The biaxial strain in the (10-10) plane is varied until the strain normal to the plane of InSe (R3m), calculated with MACE-MPA-0+D3(BJ) in MACE, lies within 0.1 % of -0.6 %. The choice is limited to -2.4, -1.2, +1.2 and +2.4 %, since runs are possible only there.

Starting at -2.4 %, the value is 1.4 %. +1.2 % comes next and gives -0.6 %. It was chosen because the value so far is too high and a crystal that is stretched in a plane usually gets thinner across it. That is close enough to -0.6 %. The search needed two runs in all.